**Which biaxial strain in the (0001) plane yields the wanted volume per atom in AlGa4As3P2 (R3m)**

Which biaxial strain in the (0001) plane gives AlGa4As3P2 (R3m) a volume per atom of 22.694 Å³? A deviation of up to 0.040 Å³ is accepted. The volume per atom is calculated with GFN1-xTB in tblite 0.8.0. Only -2.25, -1.5, -0.75 and 0 % are open to calculation.

We start at 0 % and get 22.922 Å³. Current value: too high. Because stretching a crystal usually gives it more volume, we move to -1.5 %. Result: 22.431 Å³. By a linear estimate, the target lies at about -0.70 %. The closest available setting is -0.75 %, and it gives 22.683 Å³. This meets the target, 22.694 Å³, within the tolerance. The search took three runs.